## Screening single layers by electron affinity

Which of 10 single layers has an electron affinity of 4.38 eV, within 0.09 eV? The electron affinity is calculated for one candidate at a time, with revPBE in GPAW. The geometry was not relaxed here. That step used PBEsol beforehand.

Each candidate has a known band gap. These values come from earlier calculations and are listed below.

| candidate | band gap (eV) |
|---|---|
| Sc2SnTe4 | 0.510 |
| BePS3 | 2.181 |
| HfS2 | 1.160 |
| HfSn2S6 | 1.109 |
| SnSO4 | 4.513 |
| CrGeTe3 | 0.268 |
| HfO2 | 4.957 |
| SnSb2Te4 | 0.619 |
| BiSbTeSe2 | 0.963 |
| ZrSnS4 | 0.363 |

A rule from earlier results applies to single layers. Those with a larger band gap mostly have a smaller electron affinity. So the band gap guides the choice.

1. The first candidate is SnSO4. Its electron affinity comes out at 3.36 eV.
2. Below target, so the search turns to a smaller band gap. BePS3 has 2.181 eV and gives 3.72 eV.
3. Too low. We move to a smaller band gap and pick BiSbTeSe2 (0.963 eV). The result is 4.32 eV.

Close enough. This is the crystal with a result near 4.38 eV, and no more candidates are needed.